Aim: find the strain along [1-100] under uniaxial stress at which HfNbCN (R3m) has a mean nearest-neighbour distance of 2.2317 Å, within 0.0020 Å, using PBE in CP2K. The only available settings are -3, -1.5, 0, +1.5 and +3 %.

Starting at +1.5 % gives 2.2487 Å.

Because stretching a crystal usually moves its atoms apart, a value that is too high points to -1.5 % as the next setting. It gives 2.2330 Å.

This meets the target of 2.2317 Å within tolerance, and no further runs are needed.